For NaH (rock salt), the pressure that gives a mean nearest-neighbour distance of 2.176 Å, within 0.010 Å, is sought with r2SCAN calculations in GPAW 26.7.0. The search is limited to runs at 0, 3, 6 and 12 GPa.

A first calculation at 0 GPa yields 2.397 Å. The value so far is too high. Since pressure usually brings the atoms closer together, the next run uses 3 GPa, which gives 2.318 Å.

On a straight line through the last two points, the target lies at about 8.4 GPa. A run at the nearest setting, 6 GPa, gives 2.262 Å. A linear estimate from the last two runs puts the target near 10.6 GPa. The closest setting, 12 GPa, yields 2.180 Å. That meets the target of 2.176 Å within tolerance. The search stops here, after four runs.